Finding the biaxial strain in the (010) plane at which BN (Fmm2) reaches a set band gap

Using HSE06 in VASP 6.6.1, runs at several settings of biaxial strain in the (010) plane are made until the band gap of BN (Fmm2) lies within 0.006 eV of 4.643 eV. All structures come from an earlier relaxation with rev-vdW-DF2, a different method. Results can be obtained for -1, -0.5, 0, +0.5 and +1 %, and for no other settings.

Starting at 0 %, the result is 4.674 eV. That is too high, and one run alone does not show which way to go, so a second run is made at −0.5 %. It gives 4.705 eV. Drawing a straight line through the last two results puts the target at about +0.50 %, so +0.5 % is run next and gives 4.644 eV. Since this lies within the tolerance of the target value, no further runs are needed.